## Uniaxial stress of PH20C20S12O4F6 (P-1) as a function of strain along [010] under uniaxial stress

The aim is to find the strain along [010] under uniaxial stress at which PH20C20S12O4F6 (P-1) has a uniaxial stress of 0.07 GPa, within 0.02 GPa. The uniaxial stress is calculated with r2SCAN+D3(BJ) in the unnamed code. The available settings are limited to -1.5, -0.75, +0.75 and +1.5 %.

A first calculation at -1.5 % gives -0.17 GPa. Given that more stretching needs more tensile stress and that the present value is too low, the next run uses -0.75 %. Its result is -0.07 GPa. Drawing a straight line through the last two results gives about +0.30 % for the target. We use +0.75 %, the nearest available setting, and obtain 0.07 GPa. This meets the target of 0.07 GPa within the tolerance, and no further runs are needed.